# Following the net spin moment per atom of VO2 (rutile) as the share of V replaced by Sn changes, up to the target value

The question here is at which share of V replaced by Sn the net spin moment per atom of VO2 (rutile) reaches 0.160 μB, within 0.010 μB, and we answer it with PBE calculations in VASP. Keep in mind, though, that runs are possible at 0, 25, 50 and 75 % and nowhere in between.

We start at 0 %, which gives 0.333 μB. The first run lay at the limit of the available settings, and its value is too high. Of the settings left, 50 % is taken next. The result is 0.167 μB. That is close enough, and with two runs made the search is finished.